The task is to pick out, from 10 crystals that contain gallium, one with a band gap of 1.18 eV within 0.09 eV. The candidates are calculated singly with LAK in VASP. The table below collects the mean nearest-neighbour distance of each candidate, taken from earlier calculations.

| candidate | structure | mean nearest-neighbour distance (Å) |
|---|---|---|
| AlGa3As2P2 | Amm2 | 2.421 |
| Al2GaB3N6 | P31m | 1.653 |
| YGaIn4N6 | P3 | 2.110 |
| AlGaCdSe4 | I-4 | 2.459 |
| GaIn2BP4 | Pm | 2.247 |
| Ga4Sb2AsP | P-42m | 2.515 |
| VGa | P4/mmm | 2.665 |
| Li4AlGaRh2 | P-4m2 | 2.586 |
| Ga2AsN | P3m1 | 2.123 |
| Ga4SbP3 | P6_3mc | 2.434 |

Previous calculations on crystals that contain gallium show a pattern: where the mean nearest-neighbour distance is larger, the band gap is mostly smaller. This steers our choice.

First up is VGa, with a band gap of 0.00 eV.

To bring the value up to the target, we chose a crystal with a smaller mean nearest-neighbour distance, namely Ga4SbP3 at 2.434 Å. The result is 1.13 eV.

This is the one we were looking for, found after two runs.